AM05 calculations in VASP, one candidate at a time, seek a Fermi velocity of 5.96 ×10⁵ m/s (within 0.10 ×10⁵ m/s) among 8 crystals that contain selenium. The table lists the mean nearest-neighbour distance of each candidate, as obtained in earlier calculations.

| candidate | structure | mean nearest-neighbour distance (Å) |
|---|---|---|
| Cd2SeS | R-3m | 2.750 |
| CoNiSe2 | R-3m | 2.248 |
| Cd2SeS | P4/mmm | 2.767 |
| YSe | rock salt | 2.847 |
| MgCuSe2 | P3m1 | 2.425 |
| InPbSe2 | P4/mmm | 2.994 |
| WSe3 | ReO3 type | 2.445 |
| CuSe | zinc blende | 2.345 |

Among crystals that contain selenium, those with a larger mean nearest-neighbour distance have mostly had a higher Fermi velocity in earlier results, and the choice of candidates follows this. The search starts with CuSe, whose Fermi velocity comes out as 5.41 ×10⁵ m/s. Since the value is too low, the search moves to a larger mean nearest-neighbour distance: MgCuSe2 (2.425 Å), giving 3.38 ×10⁵ m/s. The result for MgCuSe2 goes the wrong way, showing that mean nearest-neighbour distance is not all that counts. The search continues. Since the value is too low, the search moves to a larger mean nearest-neighbour distance: Cd2SeS (R-3m) (2.750 Å), giving 3.11 ×10⁵ m/s. With Cd2SeS (R-3m), the result moves away from the target despite its mean nearest-neighbour distance. The search proceeds. To bring the value up, InPbSe2 with a larger mean nearest-neighbour distance (2.994 Å) is calculated next: 5.97 ×10⁵ m/s. This crystal meets the target 5.96 ×10⁵ m/s within the tolerance and ends the search after four runs.